### Which of the crystals that contain iodine comes closest to a target elastic constant C11

Here the task is to pick, out of 10 crystals that contain iodine, one whose elastic constant C11 is 41 GPa, within 2 GPa. Each candidate is run separately with MACE-MPA-0+D3(BJ) in MACE 0.3.16. Earlier calculations give the volume per atom of every candidate, listed below.

\begin{tabular}{lrr}
\hline
candidate & structure & volume per atom (Å³) \\
\hline
AgBiSbI & R3m & 31.234 \\
BiSbI6 & R3 & 40.830 \\
Cs2RbI3 & I4/mmm & 53.327 \\
BiSbI6 & P312 & 41.621 \\
TlPbI3 & cubic perovskite & 47.745 \\
BiSbI3Cl3 & P3 & 37.545 \\
YIO & P4/nmm & 23.889 \\
GaSbI3Cl3 & P3 & 34.568 \\
Li4I3Cl & P3m1 & 28.110 \\
Cu2ICl & P4mm & 21.368 \\
\hline
\end{tabular}

Among crystals that contain iodine, a larger volume per atom mostly goes with a lower elastic constant C11, at least in earlier results. That is a useful guide here.

1. For Cs2RbI3, the first candidate, the calculation gives 17 GPa.
2. Since the result is below the target, I picked BiSbI6 (P312), with a smaller volume per atom of 41.621 Å³, and got 20 GPa.
3. That is too low, so a crystal with a smaller volume per atom comes next: BiSbI3Cl3, whose volume per atom is 37.545 Å³. It gives 20 GPa.
4. Too low. Moving to a smaller volume per atom, the next candidate is AgBiSbI at 31.234 Å³, giving 42 GPa.

With that, the search is over, since this crystal meets the target within tolerance.